Using PET-OMat-S in UPET 0.3.1, we vary the biaxial strain in the (001) plane for ZrNbCrN3 (I4mm) until its volume per atom comes to 10.927 Å³, within 0.020 Å³. We can run the calculations at -1, -0.5, 0, +0.5 and +1 %, and at no other settings.

The search begins with a run at 0 %, which gives 10.883 Å³.
The value so far is too low. Since stretching a crystal usually gives it more volume, the next run uses +0.5 %, which gives 10.961 Å³.
The search stops without a setting that hits 10.927 Å³ within the tolerance. The results for the neighbouring settings 0 % and +0.5 % bracket the target, and +0.5 % is the closer of the two, at 10.961 Å³. A linear estimate places the target at roughly +0.28 %.